Using PBE in CP2K, the formation energy of 10 crystals that contain cadmium is calculated one candidate at a time until one lies within 0.06 eV/atom of −0.25 eV/atom.

The following table gives each candidate with its mean nearest-neighbour distance, taken from earlier calculations.

| candidate | structure | mean nearest-neighbour distance (Å) |
|---|---|---|
| CdTe | rock salt | 3.0781 |
| CdHg4S5 | R3m | 2.5955 |
| Cd3Te2S | I-4m2 | 2.7419 |
| Ca2MgCdPd | Imm2 | 2.9407 |
| HfCd2SiO6 | Cm | 1.9652 |
| MgCdSe2O8 | C2/m | 1.7659 |
| Ba2CdOsO6 | Fm-3m | 2.1809 |
| Cd2SeSO8 | Amm2 | 1.7124 |
| MgZn2Cd2O5 | C2/m | 2.1653 |
| YCd4SbS2O2 | P4/mmm | 2.4853 |

Earlier results for crystals that contain cadmium show that those with a larger mean nearest-neighbour distance mostly have a higher formation energy. This trend guides the choice of candidates.

The first candidate is Ba2CdOsO6, with a formation energy of −1.87 eV/atom.

Below the target, the search moves to a larger mean nearest-neighbour distance and takes CdTe (3.0781 Å). This gives −0.29 eV/atom.

At −0.29 eV/atom, the result for CdTe satisfies the target of −0.25 eV/atom. In total, two runs were made.